## Searching crystals that contain magnesium for a chosen shear modulus

We search 12 crystals that contain magnesium for a shear modulus of 34 GPa, within 3 GPa, calculating one candidate at a time with MACE-MPA-0 in MACE. From earlier calculations, each candidate has the following mean nearest-neighbour distance:

| candidate | mean nearest-neighbour distance (Å) |
|---|---|
| MgCdHg8Se10 (P3m1) | 2.70 |
| Mg2Cd2SeS3 (P3m1) | 2.53 |
| MgZn2Cd2Te5 (R3m) | 2.76 |
| Mg8ZnCdO10 (C2/m) | 2.10 |
| Mg2BeO3 (Imm2) | 1.79 |
| Na2Mg2SbP (Cm) | 2.71 |
| MgAl4HgO8 (F-43m) | 1.97 |
| Mg2SiO4 (spinel) | 1.80 |
| MgZrBi2 (R-3m) | 3.02 |
| Li6MgCl8 (Fm-3m) | 2.56 |
| Mg4CdTeS4 (R3m) | 2.51 |
| Mg4InSb (R-3m) | 2.89 |

For crystals that contain magnesium, earlier results link a larger mean nearest-neighbour distance to a lower shear modulus in most cases. We let this steer the search. The first candidate is MgCdHg8Se10. It gives 13 GPa. That is too low, so we turn to a crystal with a smaller mean nearest-neighbour distance: Mg4CdTeS4, with 2.51 Å. It gives 15 GPa. The result falls short, so we pick Mg8ZnCdO10, whose mean nearest-neighbour distance is smaller at 2.10 Å. We obtain 92 GPa. With a target of 34 GPa, the results and the search rule bound the mean nearest-neighbour distance below by 2.10 Å and above by 2.51 Å. No untried candidate lies within these bounds, so the search stops after three runs without a result. The closest result is that of Mg4CdTeS4, 15 GPa.